At what pressure does the lattice parameter a of Si (diamond) reach 5.4139 Å, within 0.0010 Å? Calculations with PBEsol in Quantum ESPRESSO answer this. The choice of setting is limited to 0, 0.5, 1 and 1.5 GPa.

The first run, at 0.5 GPa, gives 5.4227 Å.

The value so far is too high. It is known that pressure usually shortens the lattice parameters. The next setting is therefore 1 GPa. It gives 5.4134 Å.

The search ends here, after two runs. The result is within the tolerance.

The setting for exactly 5.4139 Å is about 0.973 GPa, by interpolation between runs.